This section determines which biaxial strain in its plane brings the minimum direct gap of MoSe2 (single layer) to 1.56 eV within 0.01 eV, using PBEsol in FLEUR. The geometries had been optimized with PBE prior to the calculations reported here. Calculations are available only at -1, -0.5, 0, +0.5 and +1 %.

The first run, at 0 %, gives 1.46 eV.

The result lies below the target. To find out which way to move, a second run is made at +1 %, giving 1.36 eV.

A linear estimate from the last two runs places the target near -1.00 %. The closest setting that can be used is -1 %, and it yields 1.56 eV.

This satisfies the tolerance around the target 1.56 eV, and the search concludes after three runs.